The mean nearest-neighbour distance of ScTlS2 (P6_3/mmc) is to be brought to 2.7341 Å, within 0.0010 Å, by a suitable choice of biaxial strain in the (0001) plane. The calculations use PBEsol in the unnamed code. The choice is limited to -1, 0, +1 and +2 %, since these are the only settings at which runs can be made.

At -1 %, the first run yields 2.7045 Å. It is known that stretching a crystal usually moves its atoms apart. As the value obtained so far is too low, the search moves to +1 %, and the result there is 2.7237 Å.

The last two results, joined by a straight line, reach the target at about +2.1 %. A run at +2 %, the nearest setting, gives 2.7335 Å. This is within the tolerance of the target, so the search ends after three runs.